The aim is to find, among 13 crystals of two elements, a crystal whose minimum optical phonon frequency is 466.90 cm⁻¹ to within 7.00 cm⁻¹. The minimum optical phonon frequency was computed with PET-MAD-S 1.6+D3(BJ) in UPET, one candidate at a time.

Earlier calculations give the volume per atom of every candidate. These values are collected in the table below.

| candidate | volume per atom (Å³) |
|---|---|
| RuSn2 (rutile) | 23.3 |
| CdCl2 (R-3m) | 24.7 |
| HgS (P3_221) | 23.9 |
| BN (wurtzite) | 5.8 |
| Al4C3 (R-3m) | 11.4 |
| HfS2 (CdI2 type) | 22.4 |
| ZnS (wurtzite) | 19.3 |
| GaP (wurtzite) | 19.9 |
| HfO2 (P4_2/nmc) | 11.0 |
| ZnO (wurtzite) | 11.7 |
| MgTe (wurtzite) | 33.2 |
| ZnSe (wurtzite) | 22.4 |
| SiO2 (I4/mcm) | 12.3 |

In earlier results for crystals of two elements, the volume per atom and the minimum optical phonon frequency mostly move in opposite directions, so that a larger volume per atom goes with a lower minimum optical phonon frequency. We use this to pick candidates.

1. Starting with CdCl2, we obtain a minimum optical phonon frequency of 132.11 cm⁻¹.
2. Since the result is too low, we moved to a smaller volume per atom and calculated BN (5.8 Å³), obtaining 463.55 cm⁻¹.

This crystal satisfies the target of 466.90 cm⁻¹, which ends the search.